Which of the crystals that contain rubidium has the minimum direct gap we want

I used PBE0@PBE in GPAW to find which of 13 crystals that contain rubidium reaches a minimum direct gap of 5.5 eV. The tolerance was 0.1 eV, and each run covered one candidate. The structures were not relaxed with the method used here. That step was done with PBE.

Below is the mean atomic mass of each candidate, known before the search.

| candidate | structure | mean atomic mass (u) |
|---|---|---|
| Cs3Rb3Br2O2 | Fmmm | 85 |
| RbBr | rock salt | 83 |
| RbAuC2N2 | R-3 | 56 |
| Rb3K3Ag2O2 | P-4m2 | 62 |
| Rb4PdPtF12 | R-3m | 48 |
| RbKHgO2 | I4mm | 71 |
| Rb2TaNbO6 | P4/mmm | 54 |
| RbHO | Cmcm | 34 |
| Rb4AgCl5 | Immm | 63 |
| RbAuSe | Cmcm | 120 |
| RbSnBr3 | cubic perovskite | 89 |
| Rb2SnO2 | P2_12_12_1 | 64 |
| Rb2PtF6 | P-3m1 | 53 |

The choice was guided by earlier results for crystals that contain rubidium. In those, a higher mean atomic mass mostly came with a smaller minimum direct gap.

1. Rb3K3Ag2O2 came first. Its minimum direct gap is 2.2 eV.
2. That is too low. So the next candidate has a lower mean atomic mass: RbHO, at 34 u. It gives 5.4 eV.

That matches the target of 5.5 eV. The search ends with this crystal, after two runs.